A crystal of specified minimum direct gap from crystals of four elements

Target: a minimum direct gap of 4.0 eV within 0.1 eV, among 14 crystals of four elements. Each candidate is calculated in turn with PBE in CP2K 2026.2. Earlier calculations give the following values of formation energy for the candidates:

| candidate | structure | formation energy (eV/atom) |
|---|---|---|
| Sc2HfPbO6 | Pmn2_1 | -2.995 |
| AlBSbAs | R3m | 0.045 |
| GaIn2BiS6 | R3 | -0.464 |
| Y2TaNbO8 | Immm | -3.092 |
| CaTi2SnO6 | Amm2 | -2.715 |
| BaSc2HfO6 | R32 | -3.208 |
| Ba2YInTe5 | Cmc2_1 | -1.385 |
| ScAlCu2O4 | P2/m | -2.161 |
| Ba2CaHf3O9 | P4/mmm | -3.396 |
| SnPbTeSe | Cm | -0.422 |
| Sr2TiPbO6 | Fm-3m | -2.357 |
| Ba2SrTi3O9 | Amm2 | -3.118 |
| LuNbSi2O8 | I-4m2 | -2.827 |
| Zn3Cd5SeS7 | P3m1 | -0.688 |

In earlier results for crystals of four elements, the minimum direct gap is mostly smaller where the formation energy is higher. Candidates are chosen accordingly.

Starting with CaTi2SnO6 gives 1.9 eV. Too low, hence a lower formation energy. BaSc2HfO6, at -3.208 eV/atom, gives 2.9 eV. The result is too low, so Ba2CaHf3O9 follows, with a lower formation energy of -3.396 eV/atom. It yields 4.0 eV. The value falls inside the tolerance, so the search stops with this crystal.